### Selecting from crystals of space group R32 by formation energy

The aim is to find, among 12 crystals of space group R32, one with a formation energy of -3.51 eV/atom (tolerance 0.10 eV/atom). Each candidate is calculated in turn with MACE-MPA-0 in MACE.

Below are the mean nearest-neighbour distances of the candidates, as found in earlier calculations.

```
candidate  mean nearest-neighbour distance (Å)
Ca2SiCO6                                 1.622
AlGa3O6                                  1.930
BaAl2PbO6                                2.054
Mg2Zn                                    2.990
Ta2InCuO6                                2.106
LuYAl2O6                                 1.963
GaIn3O6                                  2.075
BaSnO3                                   2.222
TaW2N3                                   2.183
BaSc2HfO6                                2.072
YTlO3                                    2.245
Mg5In                                    3.184
```

Among crystals of space group R32, a larger mean nearest-neighbour distance has mostly gone with a higher formation energy in earlier results. The choice follows this. Starting with BaSc2HfO6, the formation energy comes out as -3.31 eV/atom. Too high. Next is LuYAl2O6, with the smaller mean nearest-neighbour distance of 1.963 Å, giving -3.45 eV/atom. That is within tolerance. This crystal is the one looked for, and the search ends.